The share of Ge replaced by Si at which the band gap of Ge3SnO8 (P2) reaches 2.0 eV, within 0.1 eV, was determined from MS2 calculations performed with VASP. All calculations were performed on geometries previously relaxed with PBEsol. No runs are possible at settings other than 0, 33.3, 66.7 and 100 %.

At 100 %, a value of 4.2 eV was obtained.

The first run sat at the edge of the available settings and exceeded the target. The search therefore moved inward to 66.7 %, where the result was 3.3 eV.

A linear estimate from the previous two runs suggests 19 %. Accordingly, 33.3 % was chosen as the nearest available setting, yielding 2.5 eV.

From a straight line through the two most recent points, the target is expected at about 12 %. The run at 0 %, the nearest available setting, yielded 2.0 eV.

This result agrees with the target within the tolerance, so that no further runs were required.